Finding the biaxial strain in the (0001) plane that gives WSe2 (P6_3/mmc) a target band gap

The aim is to find the biaxial strain in the (0001) plane at which WSe2 (P6_3/mmc) has a band gap of 1.16 eV (tolerance 0.01 eV). Calculations were run with r2SCAN+rVV10 in VASP 6.6.1. The available settings are limited to -2, -1, 0, +1 and +2 %.

At 0 %, the starting point, the result is 1.13 eV. The result is under the target, but one run alone gives no direction. At +1 %, the value is 1.10 eV. Drawing a straight line through the last two results puts the target near −1.0 %. At −1 %, the nearest setting available, the value is 1.16 eV. The value is accepted, being within the tolerance, and the search ends.